ZrO2 (P2_1/c): the share of Zr replaced by W is sought at which the density equals 9.9 g/cm³ within 0.3 g/cm³. Runs use r2SCAN in VASP 6.6.1. Runs are available only at 0, 25, 50, 75 and 100 %.

The first run, at 25 %, gives 7.1 g/cm³. Since the value is too low and a single run gives no direction, the next run is at 75 %. Result: 10.0 g/cm³. This meets the target of 9.9 g/cm³ within tolerance, so no further runs are needed.